We search for the shear strain between [0001] and [11-20] that brings the mean nearest-neighbour distance of LaAlO3 (R-3c) to 2.0112 Å within 0.0003 Å, using PBEsol in Quantum ESPRESSO 7.5. The setup permits calculations at 0, +1.5, +3 and +4.5 % and at no other settings.

At 0 %, the first run yields 2.0182 Å. The search opens at the extreme end of the range, and the result there is too high. That leaves settings on one side only. We run +3 % next and obtain 2.0103 Å. The results at 0 % and +3 % fall on either side of the target, so we run +1.5 % in between and obtain 2.0119 Å. No setting meets the tolerance. The target of 2.0112 Å lies between the results for the neighbouring settings +1.5 % and +3 %, but neither result comes close enough. The nearer one is +1.5 %, with 2.0119 Å, and a straight line between the two results reaches the target at about +2.2 %.